## Finding the pressure that gives SrHfCuO4 (I4mm) a chosen mean nearest-neighbour distance

This section describes a search for the pressure that brings the mean nearest-neighbour distance of SrHfCuO4 (I4mm) to 2.044 Å, within a tolerance of 0.002 Å. All runs used PET-OMat-S in UPET. The setting can take only the values 0, 2.5, 5, 7.5 and 10 GPa, and no other values were available for the calculations.

At 0 GPa, the first calculation yields 2.069 Å. Our value is too high. We know that pressure usually brings the atoms closer together, so the next setting to try is 5 GPa, and it yields 2.052 Å. Fitting a straight line to the last two points gives an estimate of about 7.4 GPa. The next run is at the nearest available setting, 7.5 GPa, and gives 2.045 Å. This is within the tolerance of the target, and the search ends here.